# Searching crystals of space group R-3m that contain oxygen for a crystal with a given volume per atom

We calculate the volume per atom of 9 crystals of space group R-3m that contain oxygen one by one with PBE in VASP until one reaches 10.62 Å³ within 0.70 Å³. Below, we list the mean atomic mass of each candidate, available before the search.

```
candidate  mean atomic mass (u)
MnO2                         29
Hf2TaO3                      98
La3O2                        90
SiO2                         20
Ca2SeO                       44
Zn2O                         49
AlO5                         18
CrPdO2                       48
Sb2Te4O                     110
```

Among crystals of space group R-3m that contain oxygen, a higher mean atomic mass mostly goes with a larger volume per atom, according to earlier results. The search uses this to pick candidates.

First we calculate CrPdO2 and obtain 11.84 Å³. We are above the target and move to a lower mean atomic mass: Ca2SeO, at 44 u, yields 19.77 Å³. Ca2SeO does not follow the rule of thumb: its result moves away from the target. Other factors besides mean atomic mass play a part, and we keep searching. We are above the target and move to a lower mean atomic mass: AlO5, at 18 u, yields 9.47 Å³. The linear estimate through the last two points is a mean atomic mass of 21 u. The nearest candidate still open is SiO2, with 20 u. The result is 10.61 Å³. This crystal is the one the search looks for, so it ends here.